At which thickness of a film with (100) faces does YSc4N5 (C2/m) have a mean nearest-neighbour distance of 2.0271 Å, within 0.0070 Å? To be answered by r2SCAN calculations in the unnamed plane-wave code. Runs are available only at 4.7, 9.4, 14.1 and 18.8 Å.

Start at 9.4 Å. Result: 2.0967 Å. Above target, direction unknown from one point. Second run at 14.1 Å gives 2.1496 Å. Reverse direction, to 4.7 Å: 2.0233 Å. That meets the tolerance. No further runs needed.